## Search among crystals of space group P4/mmm for a target formation energy

Which of 10 crystals of space group P4/mmm has a formation energy of −1.3694 eV/atom, within 0.1000 eV/atom? Candidates are calculated one by one, using SevenNet-l3i5 in SevenNet.

Previous calculations provide the mean nearest-neighbour distance for each candidate, as follows.

| candidate | mean nearest-neighbour distance (Å) |
|---|---|
| SrHf2SnO6 | 2.2375 |
| BaSr2Pb3O9 | 2.3261 |
| GaInSe2 | 2.8743 |
| AlRuBi2O6 | 2.0763 |
| CsLaP2O7 | 1.9121 |
| Mg4GeC | 2.4988 |
| LiCuCl2 | 2.5247 |
| LaLuAl2O6 | 2.0223 |
| AlCuPd2 | 2.6561 |
| Cr6RhRuN2 | 2.0579 |

Earlier results for crystals of space group P4/mmm show that those with a larger mean nearest-neighbour distance mostly have a higher formation energy. This guides the choice of candidates.

Mg4GeC was calculated first and gives 0.0878 eV/atom. The value exceeds the target. We therefore moved to AlRuBi2O6, whose mean nearest-neighbour distance is smaller at 2.0763 Å, and obtained −1.3248 eV/atom. That identifies the crystal sought. The search is complete after two runs.